Finding the thickness of a film with (10-10) faces that gives InP (wurtzite) a chosen minimum direct gap

Our task is to find the thickness of a film with (10-10) faces for which the minimum direct gap of InP (wurtzite) comes to 0.869 eV, allowing a deviation of 0.040 eV. The calculations are done with LDA in the unnamed code. Only a fixed set of settings is available for the runs, namely 3.6, 7.1, 10.7 and 14.2 Å.

At 10.7 Å, the starting point, the calculation yields 0.988 eV. This is too high, and a single run does not tell us which way to go. So we make a second run, at 7.1 Å, which gives 1.145 eV. The change went in the wrong direction, so the next run is at 14.2 Å, on the opposite side, giving 0.888 eV. That is close enough to the target of 0.869 eV, and no further runs were needed. In total the search took three runs.